Which of 16 crystals of space group Pmmm has a transverse speed of sound of 2.912 km/s, within 0.100 km/s? The transverse speed of sound is calculated with PET-MAD-S 1.6 in UPET, one candidate at a time. Earlier calculations give the mean nearest-neighbour distance of each candidate:

```
candidate     mean nearest-neighbour distance (Å)
ZnCu2Hg                                      2.59
HfVSi2                                       2.62
Y2Zn8InAg                                    2.65
Pb4SeS3                                      3.00
CdHg2SnS4                                    2.76
NaSc2AgTeSe3                                 2.82
ScInN2                                       2.26
ScTaH2                                       1.93
Ta3Mo5                                       2.75
NbVSiGe                                      2.57
Ta3MoC4                                      2.20
TiTaW2                                       2.77
ZnGaCuSb2                                    2.68
CsGeI2Br                                     3.12
AlCuAgPt                                     2.65
Sc3AlN4                                      2.15
```

Earlier results for crystals of space group Pmmm show that those with a larger mean nearest-neighbour distance mostly have a lower transverse speed of sound. This guides the choice.

Pb4SeS3 comes first and yields 1.844 km/s. Below the target, so a smaller mean nearest-neighbour distance is needed: Ta3Mo5, at 2.75 Å, gives 2.526 km/s. A straight line through the last two results puts the target at a mean nearest-neighbour distance of about 2.61 Å. Nearest among those left is HfVSi2 (2.62 Å), which gives 2.748 km/s. Linear estimate from the last two results: mean nearest-neighbour distance about 2.52 Å. Closest remaining: NbVSiGe at 2.57 Å, result 2.923 km/s. This crystal is therefore the answer, found after four runs.